**Search over pressure for the target lattice parameter a of InB7N8 (Amm2)**

Runs with rev-vdW-DF2 in VASP determine at which pressure the lattice parameter a of InB7N8 (Amm2) equals 2.5893 Å, within 0.0006 Å. Our setup supports runs at 0, 1, 2 and 4 GPa only.

The search begins at 0 GPa, with a result of 2.5950 Å. The value so far is too high. Since pressure usually shortens the lattice parameters, the search moves to 1 GPa, which gives 2.5922 Å. A linear estimate from the last two runs puts the target near 2.0 GPa. We run at 2 GPa, the closest available setting, and obtain 2.5895 Å. After three runs, the setting 2 GPa gives 2.5895 Å and so meets the target.